# Which of the crystals of four elements has the wanted net spin moment per atom?

Here it is shown how one of 12 crystals of four elements can be found with a net spin moment per atom within 0.030 μB of 0.293 μB. Each calculation is made with rSCAN in VASP 6.6.1 and covers a single candidate.

For each candidate, the volume per atom has been calculated before. The values are as follows.

```
candidate	volume per atom (Å³)
CrFePdPt (Pmm2)	14.2
Li2AlFeO4 (Pmn2_1)	10.4
MgZnNi4O8 (I-4)	9.8
BaSrRu2O6 (Imm2)	12.6
FeCoSiGe (P2_1)	11.5
TiNb4C2N3 (P-6m2)	11.1
GdNi2B2C (I4/mmm)	10.8
CrFeNiPt (Pmm2)	12.8
CrFeAuPt (Pmm2)	14.9
Li2MnAlO4 (Pmn2_1)	10.3
BaZrFe2O6 (P4/mmm)	11.3
HfTiV2O8 (C222)	11.7
```

From earlier results it is known that, for crystals of four elements, the net spin moment per atom is mostly smaller when the volume per atom is larger. This rule, which is limited to crystals of four elements, is followed here.

The calculation is first made for CrFePdPt, giving 0.000 μB.

The value is too low. The next candidate is therefore CrFeNiPt, whose volume per atom of 12.8 Å³ is smaller, and 0.006 μB is found for it.

A smaller volume per atom should bring the value up, so FeCoSiGe is chosen, with 11.5 Å³. Its result is 0.282 μB.

Since the result is close enough to the target, 0.293 μB, this crystal is taken as the answer.